Which of 9 crystals that contain scandium has a volume per atom of 12.054 Å³, within 0.500 Å³? We calculate the volume per atom for one candidate at a time with SCAN in VASP.

The candidates and their known mean atomic mass are as follows.

```
candidate  structure  mean atomic mass (u)
Sc2AlInN4       Cmmm                    36
ScB3N4          Amm2                    17
ScGaSb2         P3m1                    90
ScNi       CsCl type                    52
YScAlInO6         R3                    37
Sc2AlBiO6      P-6m2                    42
MgScNO        P4/mmm                    25
Sc2TeSe         R-3m                    74
ScHfIr4        F-43m                   165
```

A guide for crystals that contain scandium: when the mean atomic mass is higher, the volume per atom is mostly larger. Earlier results show this. The first calculation, for ScNi, gives a volume per atom of 15.466 Å³. The result exceeds the target, so a lower mean atomic mass is needed. YScAlInO6 has 37 u and gives 11.738 Å³. So this crystal is the one. The search took two runs.